**Ga3AsP2 (Cc): the share of Ga replaced by In required for a given maximum zone-centre vibration frequency**

The question was at which share of Ga replaced by In the maximum zone-centre vibration frequency of Ga3AsP2 (Cc) reaches 343.40 cm⁻¹, within 2.00 cm⁻¹. It was answered by calculations with PET-OMat-S in UPET. The settings at which runs are possible are limited to 33.3, 66.7, 83.3 and 100 %.

At 83.3 %, the first run gave 320.99 cm⁻¹. Too low a value was obtained, and one run does not show which way to go. A second run at 100 % gave 311.63 cm⁻¹. A linear estimate from the last two runs puts the target at about 43 %, so the nearest setting available, 33.3 %, was used next. It gave 343.42 cm⁻¹. With this result the target of 343.40 cm⁻¹ is reached within the tolerance, and the search was ended after three runs.